### Finding a target lattice parameter b among crystals of space group Pmmm

This part of the data set asks which of 12 crystals of space group Pmmm has a lattice parameter b of 5.728 Å, within 0.070 Å. The lattice parameter b is calculated for one candidate at a time with PET-MAD-S 1.6+D3(BJ) in UPET.

The following table shows the mean atomic mass of all candidates, known in advance.

| candidate | mean atomic mass (u) |
|---|---|
| Sc3InN4 | 38.2 |
| SiGeSn2O8 | 38.8 |
| KAlAgF5 | 33.6 |
| Zr3GeO8 | 39.5 |
| YScAlN3 | 33.8 |
| YScGaN3 | 40.9 |
| Rb2SrSnIBr5 | 90.4 |
| K2SnPbICl5 | 70.8 |
| BaSrHfTiO6 | 54.7 |
| YScInN3 | 48.5 |
| Sc4AlGaN6 | 30.0 |
| Cs2SnPbICl5 | 89.6 |

The choice of candidates is guided by earlier results for crystals of space group Pmmm. In these, a higher mean atomic mass has mostly come with a larger lattice parameter b. The search starts with Sc3InN4, whose lattice parameter b turns out to be 4.521 Å. To bring the result up, the search picks a crystal with a higher mean atomic mass: K2SnPbICl5 (70.8 u). It gives 6.035 Å. Too high, so the next choice is BaSrHfTiO6, whose mean atomic mass is lower (54.7 u). The result is 5.696 Å. This crystal meets the target of 5.728 Å, which ends the search.